## Matching a wanted density within a set of crystals that contain selenium

The question is which of 10 crystals that contain selenium has a density of 5.21 g/cm³, within 0.10 g/cm³. We calculate the density one candidate at a time, with SevenNet-l3i5+D3(BJ) in SevenNet 0.13.0. The table below lists the known mean atomic mass of each candidate.

| candidate | mean atomic mass (u) |
|---|---|
| In6Te4SeS (Cm) | 109.20 |
| Zn2SeS (R3m) | 60.45 |
| Mo2Se3S (P-3m1) | 76.81 |
| Mg4Cd3Se3S4 (R3m) | 57.11 |
| Bi5SbTe5Se4 (Cm) | 141.37 |
| Cd3Sn3Se5S (P3m1) | 93.36 |
| Al2SeS (P-6m2) | 41.25 |
| ZnCdSe2 (P-4m2) | 83.93 |
| Al3In3Se4S2 (Cm) | 67.12 |
| In4Se3S (Pm) | 91.03 |

Earlier results for crystals that contain selenium show that those with a higher mean atomic mass mostly have a higher density, and this guides the choice.

For Al2SeS, the first candidate, the density is 3.01 g/cm³.

That is too low, so we turn to a crystal with a higher mean atomic mass: In4Se3S, whose mean atomic mass is 91.03 u. It gives 5.22 g/cm³.

With this crystal the target of 5.21 g/cm³ is met, and the search ends after two runs.